A target surface energy among films with (11-20) faces

Among 13 films with (11-20) faces, we looked for one with a surface energy of 0.438 J/m², allowing 0.080 J/m², and evaluated the candidates one by one with SevenNet-0 in SevenNet. The mean nearest-neighbour distance of every candidate is available from earlier calculations and is collected here.

| candidate | crystal structure | film | mean nearest-neighbour distance (Å) |
|---|---|---|---|
| CdO(11-20) | wurtzite | 7.3 Å | 2.16 |
| CoCuSi4(11-20) | R-3m | 7.7 Å | 2.29 |
| ZrNbCN(11-20) | R3m | 8.0 Å | 2.14 |
| InSb(11-20) | wurtzite | 7.0 Å | 2.83 |
| YCuO2(11-20) | R-3m | 3.5 Å | 1.88 |
| LiScTe2(11-20) | R3m | 9.2 Å | 2.80 |
| FeCoNi(11-20) | P3m1 | 4.9 Å | 2.39 |
| MoP(11-20) | WC type | 4.9 Å | 2.44 |
| TaNbN2(11-20) | P-6m2 | 7.3 Å | 2.13 |
| NaLuS2(11-20) | R-3m | 7.7 Å | 2.63 |
| CaHfO2F2(11-20) | R3m | 3.7 Å | 2.07 |
| ZnCdTe2(11-20) | P3m1 | 8.8 Å | 2.68 |
| Mg4AlSb(11-20) | R-3m | 7.0 Å | 2.85 |

For films with (11-20) faces, earlier results show a lower surface energy mostly where the mean nearest-neighbour distance is larger, so this trend guides the search.

Starting with CoCuSi4(11-20), we obtain 0.964 J/m². Too high, so a larger mean nearest-neighbour distance was needed next. MoP(11-20), with a mean nearest-neighbour distance of 2.44 Å, yields 1.535 J/m². Against the rule of thumb, MoP(11-20) took the value further from the target, which shows that the mean nearest-neighbour distance alone does not decide the outcome. The search went on. Since the result is too high, we chose Mg4AlSb(11-20), whose mean nearest-neighbour distance is larger at 2.85 Å, and obtained 0.471 J/m². With this the target of 0.438 J/m² is met within the tolerance, and this crystal is the answer.